# Share of Sb replaced by Se and the lattice parameter a of GaInSb2 (C2)

Target: a lattice parameter a of 14.0484 Å within 0.0030 Å for GaInSb2 (C2). Variable: share of Sb replaced by Se. Calculations: PET-MAD-S 1.6+D3(BJ), UPET. Restriction: the setting is limited to 0, 5.56, 8.33 and 16.67 %.

First run, at 0 %: 14.0709 Å. Since the first run already sat at an end of the range and came out too high, every remaining candidate lies on one side of it. Next: 8.33 %. Result: 14.0389 Å.

The last two runs, joined by a straight line, put the target near 5.9 %. Run at 5.56 %, the closest available: 14.0470 Å. This is close enough to the target, and the search ends here after three runs.